Which of these 13 crystals of space group P3m1 that contain sulfur reaches a band gap of 2.870 eV (within 0.070 eV)? We check one candidate after another with PW91 calculations in FLEUR MaX-R8.1. The structures used here come from an earlier relaxation with PBEsol. For each candidate the mean atomic mass is already available:

\begin{tabular}{lr}
\hline
candidate & mean atomic mass (u) \\
\hline
Zn3Cd3Se5S & 80 \\
Mg2SeS & 40 \\
CdPbS2 & 96 \\
Cd2SO & 68 \\
Zn3Pb3Se5S & 104 \\
Mg2TeS & 52 \\
MgHg3SO3 & 88 \\
Hg2TeS & 140 \\
MgHg3S2O2 & 90 \\
Zn2SeS & 60 \\
MgZnCd2S4 & 55 \\
Mn2TeS & 67 \\
MgHg3S3O & 92 \\
\hline
\end{tabular}

In earlier results for crystals of space group P3m1 that contain sulfur, the crystals with a smaller band gap were mostly the ones with a higher mean atomic mass, so we use the mean atomic mass to guide the search. Starting with Mn2TeS, we get 0.000 eV. The result is below the target, so we move to a lower mean atomic mass and try Mg2SeS, at 40 u. It gives 2.872 eV. This crystal meets the target of 2.870 eV within the tolerance, and the search ends.